Aim of these runs: find the biaxial strain in the plane normal to [001] at which the volume per atom of MgS (rock salt) comes to 16.53 Å³ within 0.05 Å³. Method: LDA, program: the unnamed code. My calculations are restricted to -3, -2.5, -2, -1.5, -1, -0.5, 0, +0.5, +1, +2 and +2.5 %, so the answer has to come from those runs.

Starting point: 0 %, giving 16.87 Å³.

Stretching a crystal usually gives it more volume. With the current value too high, that points me to -2 %, and the run there gives 16.38 Å³.

A straight line through the last two runs reaches the target at about -1.39 %. The nearest available setting is -1.5 %, which gives 16.50 Å³.

Close enough to 16.53 Å³. I stop the search after three runs.

The table below gives every run in the order it was made.

| strain (%) | volume per atom (Å³) |
|---|---|
| 0 | 16.87 |
| -2 | 16.38 |
| -1.5 | 16.50 |